Which of 14 crystals that contain vanadium has an effective hole mass of 3.29 mₑ, within 0.10 mₑ? We calculate the effective hole mass one candidate at a time with PBE in SIESTA 5.4.2.

For each candidate, we already know the minimum direct gap from previous calculations. The table collects these values.

```
candidate             minimum direct gap (eV)
VCu3Se2S2 (Cmm2)                          1.2
VAg3O4 (C2/c)                             1.2
TaVAl2O8 (Cm)                             2.2
Ta2NbVO10 (Amm2)                          2.0
Ba2VBiO6 (I4/m)                           1.2
Na4VSbAs4 (I222)                          1.2
V2O5 (Pmmn)                               2.1
LuYV2O8 (I-4m2)                           2.8
VCoSi (half-Heusler)                      1.1
VGaO4 (Cmmm)                              0.4
MgV2O6 (C2/m)                             2.7
NbVO5 (Cm)                                1.9
NbVO5 (Pmn2_1)                            2.0
Ta3VO10 (Pm)                              1.5
```

The choice of candidates follows earlier results for crystals that contain vanadium, in which those with a larger minimum direct gap mostly show a larger effective hole mass. We begin with Ba2VBiO6 and obtain an effective hole mass of 0.35 mₑ. This is too low, so we move to a crystal with a larger minimum direct gap: MgV2O6, with 2.7 eV. It gives 4.00 mₑ. From the last two points, a straight line gave about 2.4 eV for the minimum direct gap at the target. TaVAl2O8, with 2.2 eV, was nearest among those left and gave 3.26 mₑ. So this crystal is the one we look for, found after three runs.